**Identifying a crystal with a prescribed minimum direct gap among crystals of space group R3m**

To find a crystal among 9 crystals of space group R3m whose minimum direct gap equals 2.20 eV within 0.06 eV, we calculated the minimum direct gap candidate by candidate using RPBE in Quantum ESPRESSO. Structural relaxation had been carried out separately with PBE before the properties were computed. The table below gives the known mean atomic mass for every candidate.

| candidate | mean atomic mass (u) |
|---|---|
| HfSiC2 | 57.65 |
| Al2SbAs | 62.66 |
| Ga3InP4 | 55.99 |
| Al2AsP | 39.96 |
| Al2Ga5As5P2 | 59.94 |
| Al5As3P2 | 42.16 |
| KNbO3 | 36.00 |
| InGaZnO4 | 44.85 |
| TiSiC2 | 24.99 |

Since earlier results for crystals of space group R3m show that a smaller minimum direct gap is mostly found where the mean atomic mass is higher, the search was directed accordingly. The initial calculation, for HfSiC2, gives 1.33 eV. The value falls short of the target, and we therefore selected InGaZnO4, whose mean atomic mass of 44.85 u is lower. Its calculation gives 1.28 eV. Contrary to the rule of thumb, the result for InGaZnO4 moved away from the target, indicating that the mean atomic mass is not the sole factor, and the search continued with the remaining candidates. As the value lies below the target, the search continued with KNbO3, which has a lower mean atomic mass of 36.00 u and gives 3.41 eV. A straight line through the last two results puts the target at a mean atomic mass of about 41.03 u. Of those left, Al2AsP comes nearest (39.96 u), and it gives 2.17 eV. This crystal is therefore the one sought, and the search ended after four runs.